We search 11 crystals that contain lead for a formation energy of -1.1788 eV/atom, within 0.0500 eV/atom, calculating one candidate at a time with PBE in Quantum ESPRESSO 7.5. From earlier calculations we already have the mean nearest-neighbour distance of each candidate, and we put them in a table.

| candidate | structure | mean nearest-neighbour distance (Å) |
|---|---|---|
| ScTaPb2S6 | Pmna | 2.54 |
| CdRh2GePb2 | Fmm2 | 2.77 |
| GePb2C | Cm | 2.45 |
| SnPbSO2 | P4/mmm | 2.34 |
| Pb4Se3S | Pm-3m | 3.08 |
| CaAl2SiPb | P3m1 | 2.70 |
| Pb4P | I4/mmm | 3.20 |
| ZrHfPb2O6 | P4/mmm | 2.26 |
| Pt6PbSb | P4/mmm | 2.87 |
| PbAs2O6 | P-31m | 1.96 |
| PbBi | P4/mmm | 3.54 |

Earlier results for crystals that contain lead show that those with a larger mean nearest-neighbour distance mostly have a higher formation energy. We use that to pick which candidate to try.

We start with ScTaPb2S6, and its formation energy comes out at -0.9375 eV/atom. The result is above the target, so we go for a smaller mean nearest-neighbour distance. With GePb2C, at 2.45 Å, we get 0.9356 eV/atom. Here GePb2C pulls us away from the target, contrary to what mean nearest-neighbour distance suggests. So mean nearest-neighbour distance is not all that matters, and we continue. Since we're above the target, we try PbAs2O6, with its smaller mean nearest-neighbour distance of 1.96 Å. It gives -1.2015 eV/atom. This crystal fits -1.1788 eV/atom, and the search ends here after three runs.